The question here is the pressure at which Cu3Ir (Cmmm) attains a lattice parameter a of 2.6605 Å, within 0.0010 Å, and it is answered by calculations with r2SCAN in VASP 6.6.1. Runs could be performed at 0, 4, 8 and 12 GPa and at no other settings.

At 0 GPa, the first run yields 2.6781 Å. The value so far was too high. Since pressure usually shortens the lattice parameters, the next run moved to 8 GPa, which gave 2.6606 Å. That result is within the tolerance, and no further runs were needed.